For SiP (single layer), we seek the share of P replaced by As giving a formation energy of -0.0721 eV/atom, with a tolerance of 0.0030 eV/atom, from PET-OMAD-S calculations carried out in UPET. Calculations are available only at 0, 33.3, 50, 83.3 and 100 %.

We begin at 33.3 %, which gives -0.1038 eV/atom. This is below the target, and a single run does not show which way to move, so a second run is made at 83.3 %. It gives -0.0718 eV/atom. This value falls within the tolerance, and no further runs are needed.